The goal is a lattice parameter a of 6.06 Å for ZrHf3S8 (P2/m), within 0.02 Å. We vary the share of Hf replaced by Ti and calculate each setting with PBE+D3(BJ) in GPAW 26.7.0. Only 0, 33.3, 66.7 and 100 % are available as settings for the runs.

We begin with 33.3 %, which gives 6.16 Å. The value is too high. With only one run we cannot tell the direction, so a second run at 0 % follows and gives 6.26 Å. Fitting a straight line to the last two runs puts the target near 67 %. We take 66.7 %, the closest setting, which yields 6.06 Å. This lies within the tolerance, so the search stops here after three runs.